Which of these 11 crystals that contain gold comes to a density of 7.1 g/cm³ within 0.4 g/cm³? Candidates are taken one at a time, with PET-OMat-S calculations in UPET. Below, for each candidate, is its mean atomic mass, which is known beforehand.

| candidate | mean atomic mass (u) |
|---|---|
| ZnAu2SnSe4 (I-42m) | 112 |
| ScAuGe (P4_2/mmc) | 105 |
| AlNiCuAu (F-43m) | 87 |
| AuPd3Sn4 (C2/m) | 124 |
| ZrHfAl2Au2 (P-62m) | 120 |
| InAu3Pd (P3m1) | 162 |
| AuCl (P6_3/mmc) | 116 |
| VAu4 (I4/m) | 168 |
| GaIn3Ag3Au (Amm2) | 117 |
| AuPt7 (Fm-3m) | 195 |
| Ag2Au3Sn (C2/m) | 154 |

For crystals that contain gold, earlier data show a higher density mostly accompanying a higher mean atomic mass. That trend informs which candidate comes next. The calculation for Ag2Au3Sn, the first candidate, gives 13.5 g/cm³. Too high. Moving to a lower mean atomic mass, we try ZnAu2SnSe4 (112 u), which gives 6.9 g/cm³. This crystal is the one sought, and the search ends.